**Pressure required for a chosen mean nearest-neighbour distance in MgNi3C (Pm-3m)**

Target: a mean nearest-neighbour distance of 2.0356 Å for MgNi3C (Pm-3m), to within 0.0020 Å, by varying the pressure. Calculations were done with PBE in GPAW 26.7.0. The settings open to us are limited to 0, 3, 6, 9 and 12 GPa.

We started at 0 GPa, which gives 2.0676 Å.

So far the result is too high, and pressure usually brings the atoms closer together. That points to 6 GPa, which gives 2.0459 Å.

The last two points, joined by a straight line, meet the target at about 8.8 GPa. We used 9 GPa, the nearest setting, which gives 2.0361 Å.

This is close enough to 2.0356 Å, and the search ends after three runs.

Every run mentioned above appears in the table that follows, listed in order of calculation.

```
pressure (GPa)  mean nearest-neighbour distance (Å)
0                                            2.0676
6                                            2.0459
9                                            2.0361
```